**Dependence of the band gap of AlP (zinc blende) on pressure**

Sought: the pressure that gives AlP (zinc blende) a band gap of 1.79 eV ± 0.02 eV. Method: r2SCAN. Program: the unnamed code. Calculations are available only at -2, -1, 0, 2.1, 3, 7, 9, 15, 30, 50, 75 and 100 GPa.

The first run, at 0 GPa, gives 1.93 eV. Too high, and with a single point the direction is undetermined. A second run at 30 GPa yields 1.44 eV. A straight line through the last two runs reaches the target at about 8.57 GPa. The nearest available setting is 9 GPa, which gives 1.76 eV. The straight line through the previous two results meets the target at roughly 7.03 GPa, so the next run is at 7 GPa, the closest setting available. It gives 1.80 eV. This satisfies the tolerance for the target value 1.79 eV, and the search ends after four runs.